The pressure is sought at which SrO (rock salt) has a lattice parameter a of 5.09 Å, within 0.01 Å, using calculations with PBEsol in CP2K. Runs could be performed at 0, 3, 6 and 12 GPa and at no other settings.

The initial run at 6 GPa yields 5.05 Å. Since pressure usually shortens the lattice parameters and the present value is too low, 0 GPa is the natural next setting. It yields 5.14 Å. By a linear estimate from the last two runs, the target lies at about 3.3 GPa. The nearest setting, 3 GPa, yields 5.09 Å. The search thus ends after three runs, the target of 5.09 Å being met within the tolerance.

In order of execution, the runs are as follows.

```
pressure (GPa)	a (Å)
6	5.05
0	5.14
3	5.09
```